A wanted elastic constant C33 among crystals that contain gold

Among 12 crystals that contain gold, we seek one whose elastic constant C33 is 70.8 GPa, to within 8.0 GPa. Runs in SIESTA 5.4.2 with LDA give the elastic constant C33 candidate by candidate.

The table lists the volume per atom of every candidate, taken from earlier calculations.

| candidate | volume per atom (Å³) |
|---|---|
| NaAuSe (P6_3/mmc) | 21.5 |
| Au3Sn (P-6m2) | 18.3 |
| AuPd (P4/mmm) | 15.3 |
| LiAu3O2 (R-3m) | 15.1 |
| AlAuTe2 (I-42d) | 29.1 |
| Ag3Au2 (R-3m) | 16.4 |
| AuSn (NiAs type) | 22.2 |
| InAgAu3 (P3m1) | 19.4 |
| AlAu (R-3m) | 16.2 |
| MgAuP (P-62m) | 16.8 |
| Au3Pd (P-6m2) | 16.1 |
| GaAuTe2 (I-42d) | 29.2 |

Among crystals that contain gold, earlier results show that a larger volume per atom mostly goes with a lower elastic constant C33. This guides the choice.

We start with AlAu. Its elastic constant C33 comes out as 265.9 GPa.

That is too high, so the next candidate has a larger volume per atom: AlAuTe2, at 29.1 Å³. It gives 75.2 GPa.

The value falls within the tolerance, which makes this the crystal the search looks for.